**Screening crystals that contain vanadium for a target elastic constant C44**

This brief searches 13 crystals that contain vanadium for an elastic constant C44 of 58.76 GPa within 6.00 GPa. Candidates are calculated one by one with PET-OMat-S in UPET. Below is the formation energy of each candidate, taken from earlier calculations.

```
candidate  structure  formation energy (eV/atom)
Ti2VCN2       I4/mmm                      −1.319
V5C2N3          R-3m                      −0.808
VNi2Pb       Heusler                       0.221
V3S2             R32                      −0.467
ZrVRuN3          P-6                      −0.411
V3Al3P8           R3                      −0.130
ZrV2H4        I4_1/a                      −0.344
VAgTe2          R-3m                      −0.105
Nb5VN6         P-6m2                      −1.048
ZrVN2         P4/mmm                      −1.320
VW2N3          P-6m2                      −0.602
Ta2NbV3N6        P-6                      −1.082
VCrP2          P-3m1                      −0.677
```

The choice is guided by earlier results for crystals that contain vanadium: where the formation energy is higher, the elastic constant C44 is mostly lower.

Candidate one is V3S2: 65.96 GPa.

That is too high. The next candidate has a higher formation energy: ZrVRuN3 (−0.411 eV/atom), which gives 74.86 GPa.

The result for ZrVRuN3 moved away from the target, against the rule of thumb, so the formation energy is not all that counts. The search continues. As the value is above the target, ZrV2H4 is chosen next for its higher formation energy of −0.344 eV/atom. It yields 62.33 GPa.

That matches the target of 58.76 GPa within the tolerance, so this is the crystal looked for, found after three runs.